### Exercise: finding a wanted band gap among crystals of space group Cm

The task is to find, among 12 crystals of space group Cm, a crystal with a band gap of 1.038 eV, within 0.030 eV. The band gap is computed for one candidate after another, using G0W0@PBE in VASP. The geometries used here come from an earlier relaxation with PBE+D3(BJ). The table below gives the known mean atomic mass of every candidate.

| candidate | mean atomic mass (u) |
|---|---|
| ZrHfSe2S2 | 81.96 |
| WMoO4 | 57.30 |
| W4TeS7 | 90.62 |
| W2Mo2Se3S5 | 79.73 |
| AlInS3 | 47.60 |
| Al2BAsN4 | 24.47 |
| W2Se3S | 106.11 |
| Al2GaBN4 | 23.82 |
| WMoTe4 | 131.70 |
| Sn2SeS3 | 68.76 |
| As4SeS5 | 53.90 |
| AlB2PN2 | 17.93 |

Earlier results for crystals of space group Cm show a trend. Those with a higher mean atomic mass mostly have a smaller band gap. We use this to guide the choice. First we take W2Se3S. Its band gap is 1.214 eV. That value is too high. A higher mean atomic mass should help, so we try WMoTe4 (131.70 u). The result is 1.022 eV. The value matches the target within the tolerance. This crystal is the one sought, found after two runs.